Among 12 crystals of four elements, the task is to identify a crystal whose mean nearest-neighbour distance equals 1.9062 Å within 0.0400 Å. Each candidate in turn is calculated with PBEsol in the unnamed code.

Each candidate's mean atomic mass is known from the outset and is listed below.

| candidate | mean atomic mass (u) |
|---|---|
| MgZn3TeS3 (P3m1) | 55.53 |
| FeNiC2O6 (R-3) | 23.46 |
| Cd3Cu2Sn3O8 (C2) | 59.28 |
| Ba2TiSnO6 (Pmm2) | 53.72 |
| ScInCu2O4 (C2/m) | 43.86 |
| Sn8Te4Se3S (C2/m) | 108.07 |
| ZrHf2TiO8 (Immm) | 52.01 |
| Y2Pt2GeSn (P-4m2) | 126.55 |
| AlSbAsN (P3m1) | 59.42 |
| Ta2NbWO8 (P-1) | 63.89 |
| CaSn3Se3S (Pm-3m) | 83.15 |
| Ti2TaWN2 (P4mm) | 81.42 |

Among crystals of four elements, earlier results show that those with a higher mean atomic mass mostly also have a larger mean nearest-neighbour distance. This trend guided the choice of candidates. Starting with MgZn3TeS3, the calculated mean nearest-neighbour distance is 2.3759 Å. As this is above the target, the next candidate is FeNiC2O6, whose mean atomic mass of 23.46 u is lower. Its calculation yields 1.4481 Å. A straight line through the last two results puts the target at a mean atomic mass of about 39.29 u. Of the remaining candidates, ScInCu2O4 comes nearest, with 43.86 u, and it gives 1.8966 Å. The result agrees with the target of 1.9062 Å within the tolerance, and the search among the crystals ends here.